# Selecting from crystals of space group P3m1 by mean nearest-neighbour distance

We search 10 crystals of space group P3m1 for one with a mean nearest-neighbour distance of 2.473 Å to within 0.040 Å, running PBE calculations in GPAW one candidate at a time.

The table below gives the known mean atomic mass of each candidate.

| candidate | mean atomic mass (u) |
|---|---|
| SiSn3O8 | 42.7 |
| Al5NiCuPt2 | 71.9 |
| SiGe4Pb3 | 117.5 |
| AlInBi2 | 139.9 |
| Ti3SnO8 | 32.5 |
| TiMoGe | 72.1 |
| CoPd3Te2SeS | 93.1 |
| Mo2GeSn | 95.8 |
| InAuPdSn | 134.2 |
| Al3InN4 | 31.5 |

For crystals of space group P3m1, earlier results suggest a simple guide: a higher mean atomic mass usually comes with a larger mean nearest-neighbour distance. The first candidate is InAuPdSn, with a mean nearest-neighbour distance of 2.785 Å. With the result above the target, the next choice is Mo2GeSn, which has a lower mean atomic mass of 95.8 u. Its result is 2.624 Å. A straight line through the last two results puts the target at a mean atomic mass of about 59.8 u. Of the crystals left, Al5NiCuPt2 comes nearest, at 71.9 u, and gives 2.487 Å. That lies close enough to 2.473 Å, so this is the crystal the search was meant to find.